Target: a volume per atom of 8.91 Å³, within 0.70 Å³, among 13 crystals of space group C2/m. Calculations are PBE+D3 in CP2K, one candidate per run. I list the known mean atomic mass of every candidate here:

```
candidate,mean atomic mass (u)
CuAsBr4,76
Sr3PbF8,52
Al2Se3,58
La5SbN4,87
GePbF8,43
CaCdCl4,49
CdSnO3,56
Sr3CdF8,44
InAgCl4,61
Bi4PClO4,97
Cd3Bi2S2Cl8,74
Li2AlGaO4,22
Al2O3,20
```

I go by a trend among crystals of space group C2/m: a higher mean atomic mass usually comes with a larger volume per atom.

Candidate 1 is Al2Se3. Result: 22.43 Å³. Too high. I moved to Al2O3, whose mean atomic mass is lower (20 u), and got 9.48 Å³. This is within tolerance, so the search ends here after two runs.